At which biaxial strain in the (010) plane does the volume per atom of InS (C2/m) come to 23.609 Å³, within 0.050 Å³? This was determined from PBE+D3(BJ) calculations in Quantum ESPRESSO 7.5. The available settings are limited to 0, +1, +2 and +3 %.

The initial run was done at 0 % and yields 22.947 Å³. The value so far is too low. Since stretching a crystal usually gives it more volume, the next run uses +1 %, which gives 23.254 Å³.

The linear estimate based on the last two points is about +2.2 %. Since +2 % is the nearest setting that can be used, it was run next and yields 23.577 Å³. This falls within the tolerance, so the search is complete after three runs.